### Finding the biaxial strain in the (001) plane that gives BPO4 (P1) a chosen volume per atom

I want to find the biaxial strain in the (001) plane at which BPO4 (P1) has a volume per atom of 9.848 Å³, within 0.030 Å³. For this I use PBEsol in VASP. Keep in mind that the only settings I am able to compute are -3, -2, -1 and 0 %.

At −2 % I obtain 9.697 Å³. The current result is too low. I use the fact that stretching a crystal usually gives it more volume, so −1 % is the natural next step. It gives 9.869 Å³. This is near enough to 9.848 Å³, and the search is finished.